**Dependence of the mean nearest-neighbour distance of Ag (P6_3/mmc) on thickness of a film with (10-11) faces**

For Ag (P6_3/mmc), we seek the thickness of a film with (10-11) faces at which the mean nearest-neighbour distance comes to 2.8956 Å within 0.0020 Å, using CHGNet 0.3.0 calculations in the chgnet package. Calculations are available only at 4.2, 6.6, 9 and 11.4 Å, so the answer must be chosen from these settings.

A first calculation at 6.6 Å yields 2.8846 Å. The value is too low so far, and the direction of change is not yet known, so 4.2 Å is tried next. The result is 2.8600 Å.

After the step in the wrong direction, the search reverses and continues at 9 Å with a result of 2.8873 Å. The change was in the right direction yet fell short, and 11.4 Å is tried next, with 2.8952 Å as the result. This agrees with the target of 2.8956 Å within the tolerance, so the search ends after four runs.